**Screening films with (100) faces that contain silicon by work function**

We want to find, among 9 films with (100) faces that contain silicon, a crystal whose work function is 3.7 eV, allowing 0.1 eV. The work function is calculated for one candidate after another with PBE in the unnamed code.

The following table lists the mean nearest-neighbour distance for each candidate, taken from earlier calculations.

| candidate | crystal structure | film | mean nearest-neighbour distance (Å) |
|---|---|---|---|
| ZrTiSi3Ge(100) | C2 | 10.9 Å | 2.558 |
| Hf3TiSi4(100) | – | 14 Å, Ti at the surface | 2.558 |
| TiCo3Ir3Si3Ge2(100) | – | 14 Å, Ti at the surface | 2.370 |
| TiVCo2Si2(100) | Pmn2_1 | 3.6 Å | 2.302 |
| NiRuSiSn(100) | Pmn2_1 | 3.7 Å | 2.374 |
| NiRu2Si6(100) | Immm | 7.7 Å | 2.342 |
| NiPdSiGe(100) | Pmn2_1 | 3.5 Å | 2.271 |
| Co2NiSi6(100) | I4/mmm | 3.8 Å | 2.295 |
| Y2AlSi2(100) | Immm | 8.2 Å | 2.677 |

Among films with (100) faces that contain silicon, a larger mean nearest-neighbour distance has mostly gone with a smaller work function in earlier results. We use this to decide which candidate to try.

1. The first candidate is TiCo3Ir3Si3Ge2(100), and its work function comes out as 3.9 eV.
2. We are above the target, so we move to a larger mean nearest-neighbour distance and take NiRuSiSn(100) (2.374 Å). The result is 4.6 eV.
3. NiRuSiSn(100) did not behave as the rule of thumb predicts, since its result moved away from the target. So the mean nearest-neighbour distance is not everything, and we continue. We are above the target, so we move to a larger mean nearest-neighbour distance and take ZrTiSi3Ge(100) (2.558 Å). The result is 4.0 eV.
4. A straight line through the last two results puts the target at a mean nearest-neighbour distance of about 2.650 Å. Of the remaining candidates, Y2AlSi2(100) comes nearest (2.677 Å), and it gives 3.7 eV.

This is the crystal we were looking for, and the search ends here.